Adjusting pressure to reach a chosen lattice parameter c in WMoO6 (P4/mmm)

This search varies the pressure for WMoO6 (P4/mmm). The target lattice parameter c is 7.6101 Å, within 0.0070 Å. Each run is a calculation with PBE in SIESTA 5.4.2. The choice of setting is limited to 0, 5, 10 and 15 GPa.

The first run, at 10 GPa, gives 7.5603 Å.

The value so far is too low. Since pressure usually shortens the lattice parameters, the next setting is 0 GPa. It gives 7.6642 Å.

Drawing a straight line through the last two results points to about 5.2 GPa. The next run is at 5 GPa, the nearest possible. It gives 7.6090 Å.

This is within the tolerance. The search ends.